**Finding the thickness of a hydrogen-capped film with (11-20) faces that gives Ge (P6_3/mmc) the wanted ionisation energy**

We look for the thickness of a hydrogen-capped film with (11-20) faces at which Ge (P6_3/mmc) has an ionisation energy of 5.395 eV, within 0.060 eV, and run PBE calculations in Quantum ESPRESSO to find it. We pick the answer from 4.1, 8.1, 12.2 and 16.2 Å, because those are the only settings we can run.

Starting at 8.1 Å, we obtain 4.674 eV. Since the value is too low and one point gives no direction, we add a run at 16.2 Å, which yields 4.257 eV. That step takes us away from the target, so we go the other way, to 4.1 Å, and obtain 5.392 eV. With this result inside the tolerance, the search is complete.